At which biaxial strain in the (001) plane does Ga5InN6 (Cm) attain a band gap of 0.87 eV, within 0.04 eV? The question was addressed by a series of PBEsol calculations in Quantum ESPRESSO 7.5. Of all conceivable settings, runs are possible only at 0, +1.5, +3 and +4.5 %.

The first setting tested was +1.5 %, giving 1.19 eV. The value exceeds the target, and with a single point the direction of change is unknown. A second calculation at +3 % gave 0.99 eV. Joining the last two results by a straight line puts the target at roughly +3.9 %. At +4.5 %, the nearest available setting, the result was 0.80 eV. Neither +3 % nor +4.5 % gives a result within the tolerance of the target, although 0.87 eV lies between the two. No further settings are available between them. The best result is 0.80 eV, obtained with +4.5 %, and the target corresponds to about +3.9 % on a straight line between the two results.